The question addressed here is what strain along [100] under uniaxial stress gives AlInAsP (Pmm2) a mean nearest-neighbour distance of 2.459 Å, allowing a deviation of 0.001 Å. It is answered by calculations with PBEsol in SIESTA. The available settings are limited to -2, -1, 0, +1 and +2 %.

The value obtained at 0 %, the starting point, is 2.464 Å. So far the value is too high. It is known that stretching a crystal usually moves its atoms apart. The search therefore continues with −2 %, and the result is 2.455 Å. A straight line through the last two runs reaches the target at about −1.1 %. The nearest available setting, −1 %, gives 2.459 Å. As this lies within the tolerance around the target value, 2.459 Å, the search stops here after three runs.